For ZrHfO4 (Pc), we vary the biaxial strain in the (001) plane until the minimum optical phonon frequency matches 123.41 cm⁻¹ within 0.50 cm⁻¹. All runs use PBEsol in the unnamed code. The available settings are limited to -1, -0.5, 0, +0.5 and +1 %.

We start at 0 % and obtain 125.83 cm⁻¹. Since one run alone does not reveal the direction and the value is too high, we try +0.5 % next and obtain 123.20 cm⁻¹. This lies within the tolerance of the target, and the search ends here. Interpolating between the runs, we estimate that exactly 123.41 cm⁻¹ is reached at about +0.460 %.